### Screening crystals that contain indium for a wanted shear modulus

Among 13 crystals that contain indium, we search for one with a shear modulus of 18.0 GPa within 3.0 GPa, calculating each candidate separately with MACE-MPA-0 in MACE.

For each candidate, the mean nearest-neighbour distance was already available from earlier calculations:

| candidate | structure | mean nearest-neighbour distance (Å) |
|---|---|---|
| InAlSb2 | P-4m2 | 2.7388 |
| YSc2InN4 | I-4m2 | 2.2600 |
| ScGa3In2N6 | P31m | 2.0072 |
| In5As4P | I-4m2 | 2.6555 |
| GaIn6P7 | R3 | 2.5202 |
| In8AsP7 | R3 | 2.5659 |
| ZrInN2 | P4/mmm | 2.3284 |
| YScAlInN4 | Cm | 2.1272 |
| YScIn2N4 | R3m | 2.3449 |
| LiLaIn6 | P4/mmm | 3.2145 |
| YSc3Ga3In2P9 | P31m | 2.6105 |
| Li2LaIn | Heusler | 3.0649 |
| GaInN2 | P4/mmm | 2.2416 |

Among crystals that contain indium, a larger mean nearest-neighbour distance has mostly come with a lower shear modulus in earlier results. The search used this to decide which candidate to try.

1. In8AsP7 is calculated first, with a result of 25.9 GPa.
2. Because this is too high, we move to a larger mean nearest-neighbour distance and calculate In5As4P, whose mean nearest-neighbour distance is 2.6555 Å. This gives 22.1 GPa.
3. A linear estimate from the last two results points to a mean nearest-neighbour distance of about 2.7522 Å. The closest remaining candidate is InAlSb2, with 2.7388 Å, which gives 20.2 GPa.

The search stopped here, since this crystal gives the required value within the tolerance.